Among 16 crystals that contain yttrium, the aim is a formation energy of -1.62 eV/atom (tolerance 0.10 eV/atom). Candidates are calculated one by one using PBEsol in VASP. Previous calculations provide the following values of mean nearest-neighbour distance for the candidates:

| candidate | structure | mean nearest-neighbour distance (Å) |
|---|---|---|
| YInN2 | P2_1/m | 2.326 |
| KYAg10 | P6/mmm | 2.844 |
| Y2Si3N4O3 | P-42_1m | 1.796 |
| LuYSc2O6 | P4/mmm | 2.141 |
| Y2Al3In3N8 | R-3m | 2.214 |
| YTaSe4 | P-4m2 | 2.681 |
| Y2AsPO8 | I-4m2 | 1.739 |
| La3YTe4O4 | C2 | 2.507 |
| YInCu2 | Heusler | 2.832 |
| YGaP2 | P-4m2 | 2.475 |
| YTlO3 | R32 | 2.220 |
| YTlSe2 | R-3m | 2.951 |
| YScO3 | R3 | 2.118 |
| Y3Cu2Au | P-3m1 | 2.941 |
| Y3TiN4 | Pm-3m | 2.354 |
| KYTe2 | R-3m | 3.170 |

Earlier results for crystals that contain yttrium show that a larger mean nearest-neighbour distance mostly goes with a higher formation energy, which guides the choice of candidates.

First, YInN2 is calculated, yielding -0.87 eV/atom. To lower the result, the search moves to a smaller mean nearest-neighbour distance with YScO3 (2.118 Å), which gives -3.57 eV/atom. From a straight line through the latest two points, the target corresponds to a mean nearest-neighbour distance of about 2.268 Å. We calculate YTlO3 (2.220 Å), the closest match, and obtain -2.17 eV/atom. Outcome of the search: no match. The guiding rule and the data so far call for a mean nearest-neighbour distance between 2.220 Å and 2.326 Å. No untried candidate lies in this window. Across three runs, the closest value, -2.17 eV/atom, was obtained for YTlO3.